### Tuning the volume per atom of PbZrO3 (Amm2) by varying the biaxial strain in the (001) plane

The task is to find the biaxial strain in the (001) plane at which PbZrO3 (Amm2) has a volume per atom of 14.35 Å³, within 0.03 Å³. The calculations are carried out with PBEsol in SIESTA. Calculations are possible at -1.6, -0.8, 0, +0.8 and +1.6 %, but not at any setting in between.

The first calculation is made at 0 % and gives 14.49 Å³.

At this stage the value is too high. We know that stretching a crystal usually gives it more volume, so we move to -1.6 % and obtain 14.24 Å³.

A straight line through the last two runs reaches the target at about -0.90 %. The nearest available setting is -0.8 %, which gives 14.36 Å³.

As this falls within the tolerance, we stop the search, having made three runs in total.